Among crystals with the rock-salt structure, a crystal with the wanted transverse speed of sound

Which of 8 crystals with the rock-salt structure has a transverse speed of sound of 3.455 km/s, within 0.070 km/s? The transverse speed of sound is calculated with optB86b-vdW in VASP, one candidate at a time.

The mean atomic mass of each candidate is already known and is listed below.

```
candidate  mean atomic mass (u)
InN                       64.41
YSb                      105.33
PbS                      119.63
YBi                      148.94
SnSb                     120.23
YAs                       81.91
YN                        51.46
YP                        59.94
```

Since earlier results for crystals with the rock-salt structure show that those with a higher mean atomic mass mostly have a lower transverse speed of sound, the mean atomic mass of each candidate offered a guide to where its transverse speed of sound would lie. The first candidate is YN, and its transverse speed of sound comes out as 4.643 km/s. This is above the target, and YSb is chosen next for its higher mean atomic mass of 105.33 u. It yields 2.489 km/s. A straight line through the last two results puts the target at a mean atomic mass of about 81.17 u. Of the candidates left, YAs comes nearest (81.91 u), and it gives 3.105 km/s. The last two results, joined by a straight line, point to a mean atomic mass of about 68.60 u. Running InN (64.41 u), the nearest remaining, gives 3.450 km/s. This crystal is the one that was looked for, and the search ends after four runs.